This section looks at the density of TiPt3 (Cu3Au type). We look for the biaxial strain in the (001) plane where it equals 17.67 g/cm³, within 0.04 g/cm³. All runs use PBEsol in VASP. The runs are limited to -2.4, -1.2, 0, +1.2 and +2.4 %.

The first run is at 0 %. It gives 17.75 g/cm³.

It is known that stretching a crystal usually lowers its density. The current value is too high, so the next setting was +1.2 %. This run gave 17.55 g/cm³. Between 0 % and +1.2 % there is no other setting. The target of 17.67 g/cm³ lies between their results, but neither is within the tolerance. The closest is 0 %, with 17.75 g/cm³. A linear estimate gives about +0.5 %.